To find the strain along [110] under uniaxial stress that brings the mean nearest-neighbour distance of Sr2HfTiO6 (I4/m) to 2.1291 Å within 0.0005 Å, runs with MACE-MPA-0 in MACE 0.3.16 are made at several settings. Runs could be performed at -1, 0, +1 and +2 % and at no other settings.

The first run, at 0 %, gives 2.1248 Å.
Here the value was too low, and stretching a crystal usually moves its atoms apart. The next setting chosen on that basis was +1 %, giving 2.1269 Å.
On a straight line through the two latest results, the target falls at about +2.0 %, and the run at +2 %, the nearest available setting, gives 2.1290 Å.
That result is within the tolerance, and no further runs were needed.